Calculations with LDA in SIESTA were run on one candidate at a time to find which of 14 crystals that contain niobium had a density of states near the Fermi level of 0.591 states/eV per atom, within 0.050 states/eV per atom.

Earlier calculations had already given volume per atom for every candidate. These values are listed below.

```
candidate,structure,volume per atom (Å³)
KScNb2O6,I-42m,11.7
NbNiSi,half-Heusler,14.5
HfTa2NbC4,Cm,11.1
Nb3Sn,Pm-3n,18.0
TaNbRu2,P4/mmm,15.3
Nb2WCN2,Immm,10.4
Nb2AgRu3,R-3m,15.4
Nb6AlSb,Pm-3,17.3
TiNbN2,P4/mmm,9.9
TiNbC2,R-3m,10.3
NbMo2Ge6,C222,15.0
NbMo,Imm2,16.1
TiNb,CsCl type,16.4
NbB,Cmcm,11.1
```

For crystals that contain niobium, earlier results indicated that density of states near the Fermi level mostly rose with volume per atom, with a larger volume per atom giving a higher density of states near the Fermi level. Candidates were chosen accordingly.

The first candidate was HfTa2NbC4, with a density of states near the Fermi level of 0.293 states/eV per atom. Being too low, the value called for a crystal with a larger volume per atom. KScNb2O6, at 11.7 Å³, was chosen and gave 0.587 states/eV per atom. The tolerance was met with this crystal, and the search ended.